**Volume per atom of W (bcc) as a function of pressure**

Which pressure brings the volume per atom of W (bcc) to 15.02 Å³? We accept results within 0.03 Å³. Each run is done with GPAW at the PBEsol level. The list of possible settings is fixed: 0, 5, 10 and 15 GPa. Runs at other settings are not possible.

Starting point: 0 GPa. This gives 15.68 Å³.

The search stands at a value that is too high. It is known that pressure lowers the volume per atom. Following that, the next setting is 10 GPa. It gives 15.23 Å³.

The last two runs suggest, by a straight line, a setting of about 14.7 GPa. The closest we can use is 15 GPa. It gives 15.03 Å³.

This value is close enough to the target of 15.02 Å³. The search took three runs.